### Finding a crystal with the wanted effective hole mass among crystals that contain aluminium

Among 12 crystals that contain aluminium, we want one whose effective hole mass comes to 0.46 mₑ, within 0.07 mₑ. Calculations run one candidate at a time with r2SCAN in GPAW 26.7.0.

We already have the band gap for all candidates from earlier calculations. Here they are:

```
candidate	band gap (eV)
MgZnAl4O8 (Cm)	4.1
AlIn7N8 (Pm)	0.3
YAlN2 (P3m1)	2.3
AlGaTeS2 (Imm2)	2.4
Al5GaAs6 (Pmm2)	1.8
ZrAl2PbO6 (P4/mmm)	2.1
AlCuMo2O8 (P2)	0.6
ZnAlInO4 (Imma)	2.8
Al5InSb5As (Cm)	1.0
Li2AlInTe4 (I-4)	2.2
HfAl2PbO6 (R32)	2.8
LiAlSn (half-Heusler)	0.4
```

For crystals that contain aluminium, earlier calculations suggest that the band gap and the effective hole mass tend to rise together: a larger band gap mostly means a larger effective hole mass. That guides which candidate to try.

To start, we calculate MgZnAl4O8 and get 3.43 mₑ.

The result is too high, so the next band gap should be smaller. Al5InSb5As has 1.0 eV. It gives 0.19 mₑ.

Below the target. Al5GaAs6 has a larger band gap, 1.8 eV, and gives 0.24 mₑ.

Too low a value calls for a larger band gap. The candidate ZrAl2PbO6, with 2.1 eV, is calculated next and gives 0.47 mₑ.

That fits the target of 0.46 mₑ, so this crystal is the answer.